Here the question is which of 9 crystals of space group R-3m that contain palladium gives a mean nearest-neighbour distance of 2.7790 Å. A deviation of 0.0300 Å is allowed. The mean nearest-neighbour distance is calculated candidate by candidate, using AM05 in VASP. For each candidate, the mean atomic mass is known in advance. It is shown below.

| candidate | mean atomic mass (u) |
|---|---|
| PdIrO2 | 82.66 |
| AlPd | 66.70 |
| PdRhO2 | 60.33 |
| AuPd | 151.69 |
| PdRuO2 | 59.87 |
| CoPdO2 | 49.34 |
| TiPd | 77.14 |
| CoPd | 82.68 |
| Pd3Pb2Se2 | 127.37 |

Earlier results for crystals of space group R-3m that contain palladium show a trend. Those with a higher mean atomic mass mostly have a larger mean nearest-neighbour distance. This guides the choice.

CoPd is calculated first. The result is 2.6029 Å.

The value is too low. The next crystal, Pd3Pb2Se2, has a higher mean atomic mass: 127.37 u. It gives 2.5954 Å.

Against the rule of thumb, Pd3Pb2Se2 moved the result away from the target. The mean atomic mass is not the only factor. The search continues. To bring the result up, AuPd was tried, having a higher mean atomic mass of 151.69 u. It gives 2.7995 Å.

The search ends here. This crystal is the one sought.